Using bond-order in LAMMPS, I search for the biaxial strain in the (0001) plane that gives Cd5Te4Se (R3m) a strain normal to the plane of 0.65 %, with a tolerance of 0.10 %. Runs are possible at -1.6, -0.8, +0.8 and +1.6 %, and at no settings outside this list.

My first run is at +1.6 % and gives -1.18 %. At this point the result was too low. It is known that a crystal that is stretched in a plane usually gets thinner across it, so the next run used +0.8 % and gave -0.60 %. From the last two runs, a linear estimate gives roughly -0.92 %. I use -0.8 %, as close as the settings allow, and get 0.61 %. The value is within the tolerance, which completes the search in three runs.